### Searching among crystals of space group Immm for a given formation energy

Which of 13 crystals of space group Immm has a formation energy of -0.931 eV/atom, within 0.100 eV/atom? The formation energy is calculated for one candidate at a time with PBEsol in VASP 6.6.1.

The candidates and their known mean atomic mass are as follows:

| candidate | mean atomic mass (u) |
|---|---|
| NaLiCr2F8 | 24 |
| Cu2Pt | 107 |
| Hf4NbN5 | 88 |
| Li2AgCl3 | 38 |
| Ti2TaC3 | 52 |
| Sc3Hf2N3O4 | 50 |
| Co2Cu3 | 62 |
| Ag3SF2 | 66 |
| Ti2TaNbO8 | 41 |
| TaNb3Al4O16 | 34 |
| Al2InFe3Co6 | 57 |
| Sc2ZrN3 | 37 |
| SnPb2S3 | 105 |

For crystals of space group Immm, earlier results suggest that the formation energy is mostly higher where the mean atomic mass is higher. The choice of candidates follows this trend.

The search starts with Sc3Hf2N3O4, whose formation energy comes out as -2.294 eV/atom. Too low, so Ag3SF2 is tried next, with a higher mean atomic mass of 66 u. Its result is -0.678 eV/atom. A linear estimate places the target at a mean atomic mass of about 63 u. The nearest candidate still available is Co2Cu3, with 62 u, and its result is 0.094 eV/atom. With Co2Cu3, the value moved the wrong way despite the rule of thumb, showing that the mean atomic mass alone does not decide the outcome. The search continues from here. To bring the value down, a crystal with a lower mean atomic mass is chosen: Ti2TaC3, at 52 u. It gives -0.897 eV/atom. That matches the target of -0.931 eV/atom, and the search stops with this crystal.